The goal is to find which of 10 films that contain gallium has a band gap of 2.93 eV, within 0.10 eV. The band gap is calculated with HSE06 in the unnamed plane-wave code, one candidate at a time.

We begin with known values. The following table gives the mean nearest-neighbour distance of each candidate from earlier calculations.

| candidate | crystal structure | film | mean nearest-neighbour distance (Å) |
|---|---|---|---|
| Ga2In2Te5S(010) | Cm | 8.3 Å | 2.555 |
| GaCdSbSe(11-20) | R3m | 19.4 Å | 2.554 |
| GaBiO3(001) | Pcca | 5.0 Å | 2.028 |
| GaAg2BS4(100) | I-4 | 11.0 Å | 2.122 |
| GaAlAs2(110) | I-42d | 18.0 Å | 2.447 |
| Ga2O3(100) | Pbcn | 11.0 Å | 1.903 |
| Al2Ga3SbP4(11-20) | R3m | 7.9 Å | 2.367 |
| Ga2GeTe(110) | I-42d | 16.8 Å | 2.517 |
| NbGaO4(010) | P2/c | 11.1 Å | 1.880 |
| TaGaO4(010) | P2/c | 16.7 Å | 1.903 |

We use a trend to guide the search. For films that contain gallium, earlier results link a larger mean nearest-neighbour distance to a smaller band gap in most cases.

The first crystal to be calculated is NbGaO4(010). It gives 4.36 eV. This result is too high. So the next candidate should have a larger mean nearest-neighbour distance. I chose GaAg2BS4(100), with a mean nearest-neighbour distance of 2.122 Å. It gives 2.11 eV. Following a linear estimate, the target should lie at a mean nearest-neighbour distance of about 2.034 Å. No remaining crystal is closer to this than GaBiO3(001), at 2.028 Å. Its result is 3.62 eV. After three runs, no matching crystal was found. The search rule and the earlier results set the expected mean nearest-neighbour distance between 2.028 Å and 2.122 Å. However, no untried candidate has a mean nearest-neighbour distance in this interval. The nearest result belongs to GaBiO3(001), with a value of 3.62 eV.